We look for an elastic constant C11 of 37.74 GPa, within 5.00 GPa, among 11 crystals with the Heusler structure that contain antimony. One crystal is calculated at a time. The method is PBEsol, and the program is VASP. Each candidate has a known mean nearest-neighbour distance from previous calculations. The table shows these values.

```
candidate  mean nearest-neighbour distance (Å)
InNi2Sb                                 2.7291
MnCo2Sb                                 2.5675
MnPd2Sb                                 2.7566
Mg2AgSb                                 3.0065
CsNa2Sb                                 3.4592
NaAu2Sb                                 2.9495
NaLi2Sb                                 2.9334
FeNi2Sb                                 2.5645
Ca2HgSb                                 3.2707
Ca2AgSb                                 3.2215
KLi2Sb                                  3.0867
```

For crystals with the Heusler structure that contain antimony, earlier data link mean nearest-neighbour distance and elastic constant C11 in opposite directions. A larger mean nearest-neighbour distance mostly comes with a lower elastic constant C11. The search follows this link. For Mg2AgSb, the first candidate, the elastic constant C11 is 91.17 GPa. The result is above the target. The next candidate should have a larger mean nearest-neighbour distance. That is Ca2HgSb, at 3.2707 Å, which gives 49.93 GPa. The value is too high. The next crystal, CsNa2Sb, has a larger mean nearest-neighbour distance of 3.4592 Å. The result is 38.82 GPa. This crystal is the one that was searched for.